A target effective hole mass among crystals that contain zinc

The question is which of 8 crystals that contain zinc has an effective hole mass of 0.161 mₑ, within 0.030 mₑ. We calculate the effective hole mass one candidate at a time, with r2SCAN in VASP 6.6.1.

From earlier calculations we already know the minimum direct gap of every candidate. They are collected here.

```
candidate     structure  minimum direct gap (eV)
ZnAl3GaCdO8         R3m                      3.5
CaZn3O4             R3m                      1.4
ZnPbS2              R3m                      2.1
ZnIn2F4          I4/mmm                      2.9
MgZnGa2In2O8         Pm                      2.2
Zn2Hg2Se3S           Pm                      0.4
ZnHg2PbS4           R3m                      0.8
ZnS                 R3m                      2.7
```

For crystals that contain zinc, earlier results suggest that where the minimum direct gap is larger, the effective hole mass is mostly larger as well. That points us toward the next candidate.

First we calculate CaZn3O4 and obtain 1.078 mₑ.

That is too high, so we turn to a crystal with a smaller minimum direct gap: Zn2Hg2Se3S, whose minimum direct gap is 0.4 eV. It gives 0.153 mₑ.

This crystal satisfies the requirement, and we can stop after two runs.